Pressure as a means of adjusting the mean nearest-neighbour distance of WN (WC type)

We sought the pressure at which the mean nearest-neighbour distance of WN (WC type) reaches 2.179 Å, within 0.001 Å, using PBEsol calculations in CP2K. Calculations are available only at 0, 4, 8 and 16 GPa.

The starting point was 8 GPa, which gave 2.166 Å.

So far the result is too low. It is known that pressure usually brings the atoms closer together. The search therefore moves to 0 GPa. There the value is 2.179 Å.

This meets the tolerance. In total, the search required two runs.